The question was at which biaxial strain in the (110) plane the mean nearest-neighbour distance of CaTl2Si2 (P4mm) would reach 2.8301 Å, within 0.0010 Å. Calculations with revPBE+D3(BJ) in CP2K were used to answer it. Calculations could be performed at -1, -0.5, 0, +0.5 and +1 %, and at these settings alone.

Starting at 0 %, the calculation gave 2.8349 Å. The value obtained so far was too high. Since stretching a crystal usually moves its atoms apart, the next run used −1 %, which gave 2.8242 Å. A straight line through the last two runs reached the target at about −0.45 %. The nearest available setting was −0.5 %, which gave 2.8295 Å. With this value inside the tolerance, the search was complete after three runs.